We look among 10 crystals of space group Pmmm for one whose maximum atomic spin moment is 2.740 μB, to within 0.050 μB. Each candidate is calculated separately with PW91 in SIESTA. The geometries come from an earlier relaxation with PBEsol, not from the method used for the values. Earlier calculations give the density of states near the Fermi level for each candidate, as follows.

```json
[
  {"candidate": "Fe2PdPt", "DOS within 0.2 eV of the Fermi level (states/eV per atom)": 0.64},
  {"candidate": "FeCoNiPd", "DOS within 0.2 eV of the Fermi level (states/eV per atom)": 0.72},
  {"candidate": "CoNiPt2", "DOS within 0.2 eV of the Fermi level (states/eV per atom)": 1.12},
  {"candidate": "Mn2CoNi", "DOS within 0.2 eV of the Fermi level (states/eV per atom)": 1.28},
  {"candidate": "FeCoNiPt", "DOS within 0.2 eV of the Fermi level (states/eV per atom)": 0.68},
  {"candidate": "Fe2NiPt", "DOS within 0.2 eV of the Fermi level (states/eV per atom)": 0.60},
  {"candidate": "Fe2CoNi4Pd", "DOS within 0.2 eV of the Fermi level (states/eV per atom)": 0.60},
  {"candidate": "Co3Cu", "DOS within 0.2 eV of the Fermi level (states/eV per atom)": 1.09},
  {"candidate": "MnFe2CoNi4", "DOS within 0.2 eV of the Fermi level (states/eV per atom)": 0.69},
  {"candidate": "Fe2CoPt", "DOS within 0.2 eV of the Fermi level (states/eV per atom)": 0.99}
]
```

Among crystals of space group Pmmm, a higher density of states near the Fermi level has mostly gone with a smaller maximum atomic spin moment in earlier results, so the search uses that.

The first run, for Co3Cu, gives 1.647 μB.

Too low, so we go to a lower density of states near the Fermi level: FeCoNiPt (0.68 states/eV per atom), which gives 2.874 μB.

On a straight line through the last two points, the target needs a density of states near the Fermi level of roughly 0.72 states/eV per atom. Nearest among those left: FeCoNiPd, at 0.72 states/eV per atom. It gives 2.873 μB.

Above target. Next is Fe2CoPt, with a higher density of states near the Fermi level of 0.99 states/eV per atom. Result: 2.736 μB.

This is the crystal that was sought, with a value matching 2.740 μB.